**The lattice parameter a of WS2 (R3m) as a function of the share of S replaced by Se**

The question here is which share of S replaced by Se brings the lattice parameter a of WS2 (R3m) to 3.264 Å within 0.007 Å, and we address it with PBE+D3(BJ) in GPAW. Because the runs could be performed only at 0, 25, 50, 75 and 100 %, the search for the wanted value is restricted to these settings.

The first run, at 0 %, gives 3.156 Å. With the first run at a limit of the range and its value too low, the search could move in one direction only. It turned next to 25 %, and the result was 3.186 Å. Following a linear estimate of about 90 % from the last two runs, we take the closest available setting, 100 %, which gives 3.282 Å. A straight line through the last two runs reaches the target at about 86 %. The nearest available setting is 75 %, which gives 3.249 Å. The target of 3.264 Å falls between the results for 75 % and 100 %, and since no setting lies between these two, the search stops here without success. Of the pair, 75 % comes closest, at 3.249 Å. A linear estimate between the two gives about 86 %.